## Selection of a crystal with a specified mean nearest-neighbour distance from crystals that contain aluminium

The search concerned 12 crystals that contain aluminium. A mean nearest-neighbour distance of 2.69 Å, with a tolerance of 0.03 Å, was to be found, and the candidates were calculated one at a time at the r2SCAN level with VASP 6.6.1.

The mean atomic mass was available for every candidate in advance and is tabulated below.

| candidate | structure | mean atomic mass (u) |
|---|---|---|
| Ti5Al2C3 | R-3m | 32.93 |
| BaAlSn | P-6m2 | 94.34 |
| GaAlN2 | R-3m | 31.18 |
| Mg2AlAgS4 | Ama2 | 38.96 |
| Al2Ru | antifluorite | 51.68 |
| AlAgHg2S4 | I-42m | 83.03 |
| AlN | P6_3/mmc | 20.49 |
| Y2Al3BN6 | Cm | 29.47 |
| MgAlIn3CdS8 | R3m | 54.62 |
| Al6Sb3As2P | P3m1 | 59.00 |
| Al3Ga4InSb8 | R3m | 90.55 |
| Al4GaSb3As2 | Cm | 69.28 |

Among crystals that contain aluminium, a higher mean atomic mass has mostly been found together with a larger mean nearest-neighbour distance in earlier results. The choice of the next candidate is guided by this.

1. The first candidate was Al4GaSb3As2, for which a mean nearest-neighbour distance of 2.55 Å was obtained.
2. A result below the target was obtained, so Al3Ga4InSb8 was selected, having a higher mean atomic mass of 90.55 u. The calculation gave 2.67 Å.

This crystal is therefore the one that was sought, and the search is ended.